The objective was an electron affinity of 5.225 eV, within 0.200 eV, from one of 9 films that contain gadolinium. Candidates were calculated one after another in VASP with PBEsol. Values of mean nearest-neighbour distance for all candidates, taken from previous calculations, were as follows.

```
candidate	crystal structure	film	mean nearest-neighbour distance (Å)
NaGdSeS(11-20)	R3m	4.1 Å	2.64
GdN(110)	rock salt	7.0 Å	2.24
GdCl3(0001)	P6_3/m	6.1 Å	2.68
Gd2O3(0001)	R-3c	5.0 Å	2.13
KGdO2(11-20)	R-3m	5.2 Å	2.35
Gd2SO2(0001)	–	12 Å, S at the surface	2.44
Gd2SeO2(101)	I4/mmm	10.9 Å	2.35
GdY2N3(11-20)	P-3m1	6.9 Å	2.22
LaGdO3(11-20)	P3m1	5.7 Å	2.20
```

Earlier results for films that contain gadolinium showed that those with a larger mean nearest-neighbour distance mostly had a larger electron affinity. This trend was used to choose the next candidate.

1. The initial candidate, GdN(110), yielded an electron affinity of 1.933 eV.
2. With the result too low, the search moved to a larger mean nearest-neighbour distance: NaGdSeS(11-20) (2.64 Å), which gave 3.445 eV.
3. Too low. The next candidate, GdCl3(0001), had a larger mean nearest-neighbour distance (2.68 Å) and gave 5.323 eV.

This crystal satisfied the criterion, and the search was closed.